Biaxial strain in the (001) plane needed to reach a target effective electron mass in Si2GeN4 (Cc)

At which biaxial strain in the (001) plane does the effective electron mass of Si2GeN4 (Cc) reach 0.551 mₑ, within 0.010 mₑ? This is answered here by calculations with PBEsol in VASP 6.6.1. For this question, results exist at -2.25, -1.5, -0.75 and 0 % only.

At −2.25 %, the starting point, the result is 0.765 mₑ. The search began at one boundary of the settings, where the value proved too high. Moving to the only side left, it tries −0.75 % and finds 0.580 mₑ. Going on in the same direction, the next calculation is at 0 %. It gives 0.506 mₑ. The search ends without a match. Settings −0.75 % and 0 % sit next to each other and their results enclose 0.551 mₑ, yet both fall outside the tolerance. The best available choice is −0.75 %, giving 0.580 mₑ, and a straight line between the two results would reach the target near −0.46 %.